### Searching crystals that contain indium for a target Debye temperature

The search covers 14 crystals that contain indium, looking for a Debye temperature of 217.16 K with a tolerance of 20.00 K. Each candidate is calculated separately with MACE-MPA-0 in MACE.

The table below lists the mean nearest-neighbour distance of every candidate, taken from earlier calculations.

| candidate | mean nearest-neighbour distance (Å) |
|---|---|
| ScAlIn2N4 (P2/m) | 2.2053 |
| InAu2 (I4/mmm) | 2.8386 |
| In4Au4Sn3Sb (Pm) | 2.9030 |
| InBAsP (Pm) | 2.2070 |
| InCuAu2Sn4 (P2/m) | 2.7806 |
| InNiCuAg (P4/mmm) | 2.7021 |
| Ti4In2CO (P-3m1) | 2.3351 |
| AlGa2In2P5 (R3m) | 2.4224 |
| Sc5In2N7 (C2/m) | 2.2399 |
| ScIn5N6 (Pmm2) | 2.1605 |
| Ga3InSb4 (Pmm2) | 2.7071 |
| YAlIn2N4 (I4/mmm) | 2.1702 |
| Sc2AlInN4 (P-4m2) | 2.0492 |
| YScIn2O6 (P-3m1) | 2.1522 |

Among crystals that contain indium, a larger mean nearest-neighbour distance mostly goes with a lower Debye temperature, according to earlier results. The search uses this trend to pick the next candidate. The first candidate is ScIn5N6, with a Debye temperature of 358.30 K. A value that is too high calls for a larger mean nearest-neighbour distance, so AlGa2In2P5, whose mean nearest-neighbour distance is 2.4224 Å, is calculated next, giving 354.66 K. Since the result exceeds the target, the next choice is InNiCuAg, whose mean nearest-neighbour distance of 2.7021 Å is larger. It yields 236.46 K. This is the crystal that matches 217.16 K, found after three runs.